The biaxial strain in the (001) plane at which K4Ag2BiAs (Amm2) reaches a target mean nearest-neighbour distance

We determine the biaxial strain in the (001) plane for which the mean nearest-neighbour distance of K4Ag2BiAs (Amm2) equals 3.030 Å within 0.002 Å, and we do so by running PBEsol calculations in VASP. Only the settings -1.5, 0, +1.5 and +3 % are open to us for calculations.

The first run, at 0 %, gives 3.013 Å. The current value is too low, and stretching a crystal usually moves its atoms apart. The next setting is therefore +3 %. It returns 3.035 Å. The runs at 0 % and +3 % fall on opposite sides of the target. We try +1.5 % in between and get 3.030 Å. The search stops here, with three runs in total, because this value matches 3.030 Å closely enough.